The task is to find a share of In replaced by Al for GaInP2 (Cm). At that share of In replaced by Al, the volume per atom should be 22.00 Å³, within 0.10 Å³. Calculations with PBEsol in the unnamed code answer this. The settings at which a calculation may be performed are restricted to 0, 33.3, 66.7 and 100 %.

The first run is at 100 %. It gives 20.59 Å³. An end setting was tried first, and the value was too low. The remaining settings all lie on one side of it. Next comes 33.3 %, which gives 21.99 Å³. The target is met within the tolerance. That ends the search after two runs.